**Identification of a crystal with a specified formation energy among crystals that contain nickel**

For 12 crystals that contain nickel, the task is to find one whose formation energy equals −0.2788 eV/atom within 0.0300 eV/atom, by calculating the formation energy of single candidates in SIESTA 5.4.2 with WC. The table below lists the mean nearest-neighbour distance of the candidates, as determined in earlier calculations.

| candidate | mean nearest-neighbour distance (Å) |
|---|---|
| Ni3Ag3Sn2 (Pm) | 2.5990 |
| Mn3Zn4Ni (Cmmm) | 2.5684 |
| NiCuSb2 (P-3m1) | 2.5746 |
| Ni6SbTe2 (I4mm) | 2.5554 |
| Sr2CoNiO5 (P4/mmm) | 2.0121 |
| MnFeCo3Ni3 (R-3m) | 2.4617 |
| InNi2AuSb (P3m1) | 2.5907 |
| ZnNi (P4/mmm) | 2.4746 |
| NiMo (P2/m) | 2.5718 |
| Ni3Ag3Sn2 (P-4m2) | 2.6789 |
| TiAlNiRu (P4mm) | 2.5563 |
| NiPdSiGe (Pm) | 2.3664 |

The choice of candidates is guided by earlier results for crystals that contain nickel, in which a larger mean nearest-neighbour distance mostly goes with a higher formation energy.

NiCuSb2 was calculated first and yielded −0.0317 eV/atom. As the last result is too high, ZnNi, with a smaller mean nearest-neighbour distance (2.4746 Å), was calculated next and gave −0.2759 eV/atom. This is within the tolerance of the target, so this crystal is the one sought, and the search was ended after two runs.